Here the question is at what share of Li replaced by Na the density of LiH (rock salt) comes to 1.45 g/cm³ within 0.03 g/cm³, and it is answered by PET-OMAD-S calculations run in UPET. Only the settings 0, 25, 50, 75 and 100 % were accessible in the calculations.

The first run, at 50 %, gives 1.20 g/cm³. A second run at 100 % is needed, since the first value lies below the target and says nothing about the direction. It returns 1.45 g/cm³. Since this is within the tolerance, no further runs are needed, and the search is complete after two runs.